**Search over biaxial strain in the (0001) plane for a chosen density of Sb2S3 (R-3m)**

The target was a density of 4.95 g/cm³ for Sb2S3 (R-3m), within 0.01 g/cm³, reached by varying the biaxial strain in the (0001) plane. The calculations used LDA in SIESTA 5.4.2. Runs were possible only at -0.75, 0, +0.75 and +1.5 %.

A first calculation at 0 % returned 4.91 g/cm³.
The last value came out too low. As stretching a crystal usually lowers its density, the appropriate side was clear, and -0.75 % produced 4.95 g/cm³.
That met the target of 4.95 g/cm³ within the tolerance, which closed the search.